We look for the thickness of a film with (11-20) faces that gives Cs2O (R-3m) a band gap of 0.737 eV, within 0.010 eV. Each run is a PBE calculation in VASP 6.6.1. Runs were possible at a fixed set of settings only. These were 4.2, 6.4, 8.5 and 10.6 Å.

The search begins at 6.4 Å, with a result of 0.616 eV.
This falls short of the target. A single run cannot show the trend, so we test 10.6 Å. It gives 0.535 eV.
We went the wrong way. At 4.2 Å, on the opposite side, the calculation gives 0.740 eV.
That meets the target of 0.737 eV, so the search is over.